We want to find the strain along [001] under uniaxial stress at which Fe3Ni5Pt4 (Pmmm) has a density of 13.28 g/cm³, give or take 0.01 g/cm³. The runs use MACE-MPA-0 in MACE. For this question the available settings are -1.2, 0, +1.2 and +2.4 %. Intermediate values cannot be run.

Our starting point is 0 %, which gives 13.24 g/cm³.

The result so far is too low, and stretching a crystal usually lowers its density. On that basis the search continues with -1.2 %, which returns 13.28 g/cm³.

With this result inside the tolerance, the search is complete. It took two runs in total.